## Finding a crystal with a chosen formation energy among crystals of space group Pmm2

In this example we had 9 crystals of space group Pmm2 and wanted to find one with a formation energy of -0.4947 eV/atom, within 0.1000 eV/atom. We calculated the formation energy with PBEsol in VASP, one candidate at a time. Before starting, we collected the known mean atomic mass of each candidate in a table.

```
candidate   mean atomic mass (u)
Si4Ge6SnPb                  72.8
MgZr2Hf                     96.3
HfTi2WO8                    48.8
ScCuTeS                     67.0
ZrNbSn2O6                   51.8
Co3Au3Sn2                  125.6
Mg3ZnO4                     25.3
PbSnS2                      97.5
Nb2NiPt                    109.9
```

Our choice was guided by earlier results for crystals of space group Pmm2. In those, a higher mean atomic mass had mostly come with a higher formation energy. The first candidate was HfTi2WO8, and its formation energy came out as -2.8089 eV/atom. Too low. We moved to a crystal with a higher mean atomic mass and chose Nb2NiPt, at 109.9 u. Its result was -0.3922 eV/atom. A straight line through the last two results put the target at a mean atomic mass of about 107.3 u. Of the candidates left, PbSnS2 came nearest (97.5 u), and it gave -0.4990 eV/atom. Since this matched the target of -0.4947 eV/atom closely enough, we had found the crystal we wanted.